Which of the crystals of space group Cm reaches a target minimum direct gap

This brief searches 12 crystals of space group Cm for one whose minimum direct gap is 1.8 eV, to within 0.1 eV. Each candidate is calculated in turn with r2SCAN, using the unnamed plane-wave code. Earlier calculations give the volume per atom for every candidate, as shown in the table.

```
candidate       volume per atom (Å³)
GaIn2AsP2                     24.640
ThZrTiO6                      13.823
Sr2MgCd3Bi2Sb2                31.541
Si2GeSn3N8                    10.982
AlGaInSb3                     31.026
K2TaNbO6                      12.846
In2BAsP2                      21.030
AlIn2AsP2                     24.651
Ga2AsP                        21.449
Li3AlGa2O6                    10.488
Ga4SbAs3                      24.233
Al6Sb3As2P                    25.595
```

Within crystals of space group Cm, those with a larger volume per atom have mostly shown a smaller minimum direct gap in earlier results, and this guides the search.

1. First in line is Si2GeSn3N8, with a calculated value of 1.6 eV.
2. This is too low, so a crystal with a smaller volume per atom is tried next: Li3AlGa2O6, whose volume per atom is 10.488 Å³. It gives 1.8 eV.

The result is close enough to 1.8 eV, so this crystal is the one the search was looking for.